### Matching a target electron affinity within a set of films with (010) faces that contain phosphorus

We search 13 films with (010) faces that contain phosphorus for one with an electron affinity of 4.13 eV to within 0.03 eV, running PBEsol calculations in Quantum ESPRESSO one candidate at a time. From earlier calculations we already know the band gap of each candidate:

```
candidate           crystal structure    film  band gap (eV)
In3SbP2(010)                     Imm2  19.3 Å            0.3
Al2Ga3AsP4(010)                    Cm   7.8 Å            1.1
Ga2InSb2P(010)                   Imm2   4.3 Å            0.2
Ga4InP5(010)                       Cm   3.9 Å            1.8
Ga3AsP2(010)                       Cm   5.8 Å            0.3
Ga2In2As3P(010)                    Cm   4.1 Å            1.6
GaIn4AsP4(010)                     Cm   8.2 Å            1.2
Al2GaIn3As3P3(010)                 Cm  12.3 Å            1.1
AlGa2InP4(010)                     Cm   9.8 Å            1.5
GaInAsP(010)                       Pm  18.3 Å            0.9
AlGa2In2P5(010)                    Cm   4.0 Å            1.9
Al2B2PN3(010)                      Cm   6.7 Å            1.6
AlB3PN3(010)                       Cm   7.0 Å            0.9
```

Earlier results give us a hint for films with (010) faces that contain phosphorus. Those whose band gap is larger mostly have an electron affinity that is smaller, so we pick candidates with that in mind. We start with Ga3AsP2(010), whose electron affinity comes out as 5.00 eV. We need to come down, so we try a larger band gap: AlGa2InP4(010) at 1.5 eV, which gives 3.95 eV. Linear estimate from the last two results: a band gap of about 1.3 eV. The nearest remaining candidate is GaIn4AsP4(010), with 1.2 eV, and it gives 4.01 eV. We need to go up, so we try a smaller band gap: Al2GaIn3As3P3(010) at 1.1 eV, which gives 4.15 eV. This is close enough, so the search ends with this crystal after four runs.